### Searching crystals that contain lead for a target effective electron mass

This page records a search among 12 crystals that contain lead for an effective electron mass of 0.212 mₑ, with a tolerance of 0.030 mₑ. Each candidate is calculated in turn with PBEsol in VASP 6.6.1.

We already have the band gaps of all the candidates from earlier work:

| candidate | structure | band gap (eV) |
|---|---|---|
| Cd5PbTeSeS4 | Cm | 1.2 |
| Cd5PbTeS5 | Cm | 1.2 |
| PbTiO3 | Amm2 | 1.9 |
| Si2GePbO8 | C2 | 2.0 |
| K2SnPbIBr5 | Pmmm | 0.6 |
| BaSn2PbO6 | I4mm | 0.9 |
| SrZr2PbO6 | Pmm2 | 3.4 |
| Cs2PbCl6 | Fm-3m | 1.3 |
| CaPbS2 | R-3m | 1.6 |
| Sn2Pb3O7 | Cmcm | 2.0 |
| Ge3PbO8 | Immm | 0.4 |
| CdPb3Se4 | R-3m | 0.3 |

The choice is guided by earlier results for crystals that contain lead, in which candidates with a larger band gap mostly have a larger effective electron mass.

We start with Cd5PbTeS5, which gives 0.383 mₑ. This is above the target, so we move to a crystal with a smaller band gap, namely K2SnPbIBr5 (0.6 eV), which gives 0.133 mₑ. The linear estimate from the last two results is a band gap of about 0.8 eV. The closest remaining candidate is BaSn2PbO6, at 0.9 eV, which gives 0.209 mₑ. The result meets the target of 0.212 mₑ, so this is the crystal we wanted.